# Selecting from crystals of three elements by elastic constant C13

The question is which of 12 crystals of three elements has an elastic constant C13 of 43.1 GPa, within 5.0 GPa. The elastic constant C13 is calculated for one candidate at a time with MACE-MPA-0 in MACE 0.3.16.

Each candidate's volume per atom, known from earlier calculations, appears in the following table.

```
candidate  structure  volume per atom (Å³)
Al2CoRu         P4mm                12.660
Cu3BiTe4       I-42m                29.491
Mn2FeNi       P4/mmm                12.017
CoNi6Cu       P4/mmm                11.067
Mg5Hg2O7        R-3m                11.065
Cu2SnBi        P-6m2                20.613
Na5AuSb2        R-3m                27.631
Ca2ZnO3        P-3m1                12.684
Sn2SO3          R-3m                17.088
Na4RuO4         I4/m                13.939
CoPt2Si6       P-3m1                15.238
KDyTe2          R-3m                36.185
```

The choice draws on earlier results for crystals of three elements: those with a larger volume per atom mostly show a lower elastic constant C13.

1. The search opens with Cu3BiTe4, which gives 36.2 GPa.
2. With the result too low, Na5AuSb2 is chosen for its smaller volume per atom of 27.631 Å³. It yields 9.1 GPa.
3. Against the rule of thumb, Na5AuSb2 takes the result further from the target. The volume per atom alone does not decide, and the search goes on. With the result too low, Cu2SnBi is chosen for its smaller volume per atom of 20.613 Å³. It yields 44.7 GPa.

This crystal is the one the search was looking for, found after three runs.